### Finding the biaxial strain in the (001) plane that gives Si3GeC2 (I-4m2) a chosen density of states near the Fermi level

The question is what biaxial strain in the (001) plane brings the density of states near the Fermi level of Si3GeC2 (I-4m2) to 0.29 states/eV per atom, give or take 0.01 states/eV per atom. It is settled by LDA calculations in VASP 6.6.1. No setting other than -4.5, -3, -1.5 and 0 % can be run.

First run at -1.5 %: the result is 0.21 states/eV per atom. Too low. The direction is not yet known, so a second run is made at -4.5 %. It gives 0.29 states/eV per atom. This is close enough, and the search ends.